# Thickness of a film with (11-20) faces and the electron affinity of CdTe (wurtzite)

The question addressed here is at which thickness of a film with (11-20) faces the electron affinity of CdTe (wurtzite) comes to 3.836 eV, allowing a deviation of 0.020 eV. Calculations with SCAN, run in VASP, are used to answer it. The crystal structures used here had already been relaxed with PBEsol before these calculations were run. Calculations in this data set can be run only at 6.9, 9.2, 11.5 and 13.8 Å, and no intermediate settings are available.

The search begins at 9.2 Å, where the result is 3.646 eV.
This is too low, and a single run does not show which way to move, so a second run is made at 6.9 Å, which gives 3.521 eV.
The last step went the wrong way, so the next run is made on the other side, at 11.5 Å, and gives 3.744 eV.
The previous step was in the right direction but too small. A run further on, at 13.8 Å, returns 3.843 eV.
This meets the target of 3.836 eV within the tolerance, and the search stopped after four runs in total.